Determination of the biaxial strain in the (001) plane at which Th3Al2 (P4/mbm) attains a specified mean nearest-neighbour distance

A value of the biaxial strain in the (001) plane is sought for which Th3Al2 (P4/mbm) has a mean nearest-neighbour distance of 3.03 Å, within 0.01 Å. The mean nearest-neighbour distance is calculated with PET-MAD-S 1.6 using UPET 0.3.1. Calculations are available only at the settings -1.5, 0, +1.5 and +3 %.

The search is begun at 0 %, where 3.00 Å is found. So far the value is too low. It is known that stretching a crystal usually moves its atoms apart, and the search is therefore moved to +1.5 %, where 3.02 Å results. The target of 3.03 Å is thus reached within the tolerance, and the search ends here.